### Finding a target elastic constant C12 within crystals of space group R3c

The search covers 10 crystals of space group R3c. Goal: an elastic constant C12 of 85.55 GPa, within 4.00 GPa. Each candidate is run separately with PBEsol in the unnamed code. Below, the formation energy of each candidate, taken from earlier calculations.

```
candidate  formation energy (eV/atom)
TaAgS3                          -0.59
NaNbO3                          -2.56
MgPbO3                          -1.66
CdTiO3                          -2.31
GaInO3                          -1.75
ScGaO3                          -2.74
MgTiO3                          -3.02
ScAlO3                          -3.32
GaInS3                          -0.57
ScInO3                          -2.59
```

Earlier results for crystals of space group R3c show that a higher formation energy mostly goes with a lower elastic constant C12. This guides the choice.

First up: GaInO3. Result: 158.83 GPa. Above target, so GaInS3 is chosen for its higher formation energy of -0.57 eV/atom. It yields 79.38 GPa. A straight line through the last two results puts the target at a formation energy of about -0.66 eV/atom. Closest among those left is TaAgS3 (-0.59 eV/atom), which gives 86.10 GPa. Done in three runs: this crystal is the one that was looked for.